**Thickness of a film with (11-20) faces and the maximum atomic spin moment of CoAg (R-3m)**

We seek the thickness of a film with (11-20) faces at which CoAg (R-3m) has a maximum atomic spin moment of 1.931 μB, within 0.003 μB. The answer comes from WC calculations in SIESTA 5.4.2. All structures were first relaxed with PBE. The calculations here used those structures. Only the settings 4.1, 5.4, 6.8 and 8.1 Å are available for runs.

The search begins at 8.1 Å, with a result of 1.891 μB. The search started from an extreme setting. That run gave a value that was too low. All remaining settings therefore lie on one side. The next choice was 6.8 Å, which gave 1.924 μB. This moved toward the target, but not far enough. We go further, to 5.4 Å. The result is 1.931 μB. The result lies within the tolerance. No further runs are needed.

The table below lists all runs in the order they were made.

| thickness (Å) | max. spin moment of an atom (μB) |
|---|---|
| 8.1 | 1.891 |
| 6.8 | 1.924 |
| 5.4 | 1.931 |